# Search for a target maximum gap near the Fermi level among bismuth-doped crystals that contain sulfur

Calculations with PBE in VASP 6.6.1, carried out for one candidate at a time, are used to find which of 12 bismuth-doped crystals that contain sulfur has a maximum gap near the Fermi level of 0.31 eV within 0.04 eV. The table below lists the change in volume per atom of each candidate, taken from earlier calculations.

```
candidate   crystal structure                                                                 defect  change in volume (%)
CdPb2SeS2                P3m1                                             Bi-doped, cell of 24 atoms                 1.948
CdSnS3                    R-3                                             Bi-doped, cell of 30 atoms                 2.569
SnS2                    Fd-3m                                             Bi-doped, cell of 24 atoms                 2.022
Pb3TeSeS                 P3m1                                             Bi-doped, cell of 24 atoms                -0.403
Be4Se3S                 P-43m                                             Bi-doped, cell of 32 atoms                 3.494
Mg2TeS                     Cm  Bi-doped, +2.4% biaxial strain in the (11-20) plane, cell of 32 atoms                -1.008
Cd6SeS5                  P3m1                                             Bi-doped, cell of 36 atoms                 2.337
CdHgTeS                  Pmm2                                             Bi-doped, cell of 32 atoms                 1.893
Mg4Te2SeS                  Pm                                             Bi-doped, cell of 32 atoms                 1.973
SnPb2S3                 P-3m1                                             Bi-doped, cell of 24 atoms                 0.132
Sr4Se3S                  R-3m                                             Bi-doped, cell of 32 atoms                 2.757
Mg2Zn3CdS6               P3m1                                             Bi-doped, cell of 36 atoms                 2.106
```

Among bismuth-doped crystals that contain sulfur, a larger change in volume per atom has in earlier results mostly gone together with a larger maximum gap near the Fermi level, and the selection follows this relation.

Bi-doped Be4Se3S is taken first and gives 1.77 eV. A result above the target calls for a crystal with a smaller change in volume per atom. The next candidate, Bi-doped Pb3TeSeS (-0.403 %), gives 0.26 eV. A linear estimate from the last two results puts the target near a change in volume per atom of -0.274 %. The nearest remaining candidate is Bi-doped SnPb2S3, at 0.132 %, which yields 0.28 eV. With its result inside the tolerance, this crystal is the one sought, and no further candidates are examined.